This section searches for the pressure that brings the mean nearest-neighbour distance of MnNi2Ge (Heusler) to 2.448 Å, within 0.002 Å. All runs use PBEsol in GPAW. We can only run the calculations at 0, 2.5, 5, 7.5 and 10 GPa.

We begin with a run at 0 GPa, which gives 2.478 Å. The current value is too high, and pressure usually brings the atoms closer together. The next setting is therefore 5 GPa. It returns 2.458 Å.

A straight line through the last two runs reaches the target at about 7.5 GPa. The nearest available setting is 7.5 GPa, which gives 2.449 Å. This lies within the tolerance of the target, so the search ends after three runs.